Which biaxial strain in the (001) plane puts the density of ReW3 (P2/m) at 20.02 g/cm³, within 0.04 g/cm³? Calculations with EAM in LAMMPS settle it. Runs are only available at -1, 0, +1 and +2 %.

I started at 0 % and got 20.28 g/cm³. Stretching a crystal usually lowers its density. With the current value too high, that points to +2 %, and the run there gives 19.74 g/cm³. The last two runs, joined by a straight line, put the target near +1.0 %. The closest available, +1 %, gives 20.02 g/cm³. Close enough to 20.02 g/cm³, so that ends the search after three runs.